Candidates from a set of 10 crystals that contain bismuth are calculated one at a time with MACE-MPA-0 in MACE 0.3.16, until one shows a formation energy of −2.0397 eV/atom within 0.0800 eV/atom.

For each candidate, the mean nearest-neighbour distance is known from earlier calculations and appears in the table below.

| candidate | structure | mean nearest-neighbour distance (Å) |
|---|---|---|
| NbPb2BiO6 | P4/mmm | 2.245 |
| LuGa2BiO6 | P4/mmm | 2.074 |
| K4BiAsO5 | Amm2 | 2.249 |
| In3Au8Bi | P-6m2 | 2.841 |
| Al2BiAs | P3m1 | 2.565 |
| Li6BiSb | Pmmn | 2.851 |
| Bi4P3Cl3 | Cm | 2.612 |
| NaHf2BiO6 | R3 | 2.123 |
| Mn3Cr3Bi2 | P-6m2 | 2.676 |
| Cu6BiSbTe8 | Amm2 | 2.627 |

Among crystals that contain bismuth, a larger mean nearest-neighbour distance mostly goes with a higher formation energy in earlier results. We use this trend to choose the next candidate. A first calculation for Li6BiSb gives −0.5865 eV/atom. To bring the value down, we select Al2BiAs, whose mean nearest-neighbour distance of 2.565 Å is smaller, and obtain −0.1275 eV/atom. The result for Al2BiAs moves away from the target, against the rule of thumb, so mean nearest-neighbour distance alone does not determine the outcome. We continue the search. Being above the target, this points to a crystal with a smaller mean nearest-neighbour distance, and LuGa2BiO6, at 2.074 Å, yields −1.9935 eV/atom. This crystal therefore matches the target of −2.0397 eV/atom, and the search stops after three runs.